**Adjusting biaxial strain in the (0001) plane to set the mean nearest-neighbour distance of GeSn (P3m1)**

Target: a mean nearest-neighbour distance of 2.546 Å (tolerance 0.002 Å) for GeSn (P3m1), adjusted through the biaxial strain in the (0001) plane. Method: LDA, CP2K 2026.2. The computed settings are restricted to -2, -1, 0, +1 and +2 %.

Starting at 0 %, the calculation gives 2.559 Å. Because stretching a crystal usually moves its atoms apart and the present value is too high, setting -1 % was taken next. It gave 2.547 Å. The deviation from the target of 2.546 Å is within the tolerance, and the search ends after two runs.